### Screening of crystals of space group Pmm2 for a given formation energy

Candidates are taken from 13 crystals of space group Pmm2 and calculated one by one with the unnamed code at the PBE level, until one has a formation energy within 0.10 eV/atom of 0.52 eV/atom. The volume per atom of each candidate is known from earlier calculations:

```
candidate     volume per atom (Å³)
VGeSnC                      19.105
AlCu6Sn                     13.563
NiCu5Sn2                    14.268
TiCo2RuSi8                  14.251
TaVN2                        9.854
Nb2CN                       11.248
ZrVSnC                      19.002
YGaIn2N4                    12.810
Y2Sc3AlIn2N8                12.380
ZrNbCN                      12.129
WMoO6                       14.491
Ti11VO24                    12.940
Zn2Cd4PdPt                  17.898
```

The choice of the next candidate follows a trend seen in earlier results for crystals of space group Pmm2: a larger volume per atom mostly comes with a higher formation energy.

First calculated: Y2Sc3AlIn2N8, with a formation energy of −1.09 eV/atom.

Below target. A candidate with a larger volume per atom is taken: Zn2Cd4PdPt, volume per atom = 17.898 Å³, giving −0.20 eV/atom.

Since the value is below the target, VGeSnC is chosen for its larger volume per atom (19.105 Å³). Result: 0.53 eV/atom.

Search complete: this crystal meets 0.52 eV/atom.